## Screening crystals that contain strontium for a given density

Which of these 13 crystals that contain strontium comes to a density of 5.94 g/cm³, within 0.10 g/cm³? Each is calculated in turn with r2SCAN using the unnamed plane-wave code.

The table below gives the known mean atomic mass of every candidate.

| candidate | structure | mean atomic mass (u) |
|---|---|---|
| Sr3Cu2PbO6 | P-1 | 57.8 |
| SrMgCu2P2 | P-3m1 | 50.2 |
| SrSc2TiO6 | R32 | 32.1 |
| SrCuGe3 | Fmm2 | 73.8 |
| BaSrNbAlO6 | I4/mmm | 44.1 |
| SrAlGaGe2O8 | P3 | 35.2 |
| Sr4Al3GaSi4H4 | P3m1 | 38.6 |
| Sr4ZrHfTi2O12 | Pmm2 | 45.4 |
| Sr2Ti2O5 | P4/mmm | 39.0 |
| SrMn2BiO6 | I4mm | 50.2 |
| SrHfGa2O6 | Imm2 | 50.2 |
| SrCa2F6 | P-3m1 | 31.3 |
| BaSrZrNbO6 | Pmmm | 50.5 |

Among crystals that contain strontium, a higher mean atomic mass has mostly gone with a higher density in earlier results, and the search uses this.

We begin with SrMgCu2P2. Its density comes out as 4.71 g/cm³.

The last value is too low. A higher mean atomic mass points to Sr3Cu2PbO6, at 57.8 u, which gives 6.56 g/cm³.

A straight line through the last two results puts the target at a mean atomic mass of about 55.3 u. Of the remaining candidates, BaSrZrNbO6 comes nearest, with 50.5 u, and it gives 5.98 g/cm³.

That settles the search: this crystal is the one wanted.